The question was which of 13 crystals that contain tellurium has a Debye temperature of 161.80 K, within 5.00 K. We calculated the Debye temperature for one candidate at a time with PBEsol in VASP 6.6.1.

Earlier calculations had given the volume per atom for every candidate, as shown in the following table.

```
candidate              volume per atom (Å³)
LiInTe2 (I-42d)                      32.426
Pb4TeSe3 (Cmmm)                      29.646
Cd4TeSe3 (Cm)                        29.677
Mg4TeS3 (Cm)                         24.892
Na3LiTe2 (Pn-3m)                     29.785
K3TeF (Pm-3m)                        28.480
Hg3Te2S (I-4m2)                      31.415
SnPbTe2 (P4/mmm)                     32.332
Zn4TeSe3 (P-43m)                     23.762
Hg2TeSe (I-42d)                      31.701
Cd4Te3S (P-43m)                      31.657
Zn4TeSe2S (Pm)                       22.909
TiOsTe (half-Heusler)                18.959
```

We used a trend from earlier results for crystals that contain tellurium: those with a larger volume per atom mostly have a lower Debye temperature.

For K3TeF, the first candidate, the result was 239.69 K. The value was above the target. We moved to a larger volume per atom and took LiInTe2 (32.426 Å³), which gave 153.07 K. From a linear estimate through the last two results, the target lay near a volume per atom of 32.028 Å³. Of the candidates left, SnPbTe2 came closest with 32.332 Å³. It gave 204.50 K. The search was closed after three runs without finding a suitable crystal. To reach 161.80 K, the volume per atom would have had to lie between 32.332 Å³ and 32.426 Å³, going by the rule and the results obtained. The untried candidates all fell outside this range. The closest value recorded was 153.07 K, for LiInTe2.